The question was at which strain along [111] under uniaxial stress the volume per atom of AlAs (zinc blende) would come to 23.420 Å³, with a tolerance of 0.010 Å³. Calculations with PET-OMat-S in UPET were used to answer it. Only the settings -1, -0.5, 0, +0.5 and +1 % were accessible to the calculations.

At +1 %, the first calculation gave 23.704 Å³.

Because stretching a crystal usually gives it more volume, a value that was too high pointed towards 0 %. The run at 0 % gave 23.556 Å³.

A straight line through the last two runs reached the target at about -0.92 %. The nearest available setting was -1 %, which gave 23.414 Å³.

With this result inside the tolerance, the search was complete after three runs.